Finding the biaxial strain in its plane that gives Mo2Te3S (single layer) the wanted film height

I wanted to find the biaxial strain in its plane at which Mo2Te3S (single layer) had a film height of 3.772 Å, to within 0.005 Å, and ran optB88-vdW calculations in CP2K 2026.2 to find it. The set of settings open to calculation was 0, +1.2, +2.4 and +4.8 %, and nothing else.

My first run was at 0 %. It gave 3.799 Å. The result from the first run, made at an end setting, was too high. Because no setting existed past that end, the search could only continue in one direction, and +2.4 % gave 3.745 Å. A linear estimate from the previous two points gave about +1.2 %. I ran the nearest available setting, +1.2 %, which gave 3.771 Å. That was within the tolerance of the target, so the search stopped there.